This search goes through 9 crystals of space group P4/mmm, calculating the density of states at the Fermi level of each in turn with PBEsol in CP2K, until one reaches 1.223 states/eV per atom within 0.030 states/eV per atom.

Known values of mean atomic mass for the candidates are as follows.

| candidate | mean atomic mass (u) |
|---|---|
| Ba2ZrNbO6 | 55.5 |
| Ga2CoRu | 74.9 |
| CoRuSi4 | 45.4 |
| HfNbNi2 | 97.2 |
| Sc2SnPbO6 | 51.2 |
| Fe2CoNi | 57.3 |
| HfVNi2 | 86.7 |
| HfTaNi2 | 119.2 |
| Ta4CoRu | 147.3 |

Among crystals of space group P4/mmm, earlier results show that a higher mean atomic mass mostly goes with a higher density of states at the Fermi level, and the choice follows this. Starting with HfVNi2 gives 1.340 states/eV per atom. With the value too high, Fe2CoNi is tried next for its lower mean atomic mass of 57.3 u. Result: 1.225 states/eV per atom. The search ends here, after two runs: this crystal meets the target, 1.223 states/eV per atom.